### Matching a wanted effective electron mass among crystals that contain selenium

Among 12 crystals that contain selenium, we seek one whose effective electron mass is 0.11 mₑ, within 0.02 mₑ. Calculations with optB88-vdW in VASP 6.6.1 check the candidates one at a time. The structures themselves were not relaxed here. That was done before, with PBEsol.

The band gap of every candidate is already known from earlier calculations. Here they are.

| candidate | structure | band gap (eV) |
|---|---|---|
| Zn6Te5Se | P3m1 | 0.656 |
| CdPbSe2 | P3m1 | 0.840 |
| Ga2Tl2Te3Se | Fmm2 | 0.335 |
| RbNaSeO4 | P-3m1 | 3.619 |
| Zn4In2CuAgSe8 | Amm2 | 0.324 |
| CsNaSeO4 | P-3m1 | 3.511 |
| Ge5Te2Se2S | Cm | 0.348 |
| ZnCdSe2 | P3m1 | 0.654 |
| MgCdSe2 | P3m1 | 1.329 |
| Cd5PbSe3S3 | Cm | 0.765 |
| KNaSeO4 | P-3m1 | 3.652 |
| Cd6Te5Se | P3m1 | 0.355 |

Earlier results give a useful hint, at least for crystals that contain selenium. The band gaps and effective electron masses mostly move together. So a candidate with a larger band gap likely has a larger effective electron mass.

1. The search begins with KNaSeO4. The calculation gives 0.55 mₑ.
2. Too high. Zn6Te5Se has a smaller band gap, namely 0.656 eV, so it comes next. It gives 0.11 mₑ.

This crystal is the one that was sought, and the search stops.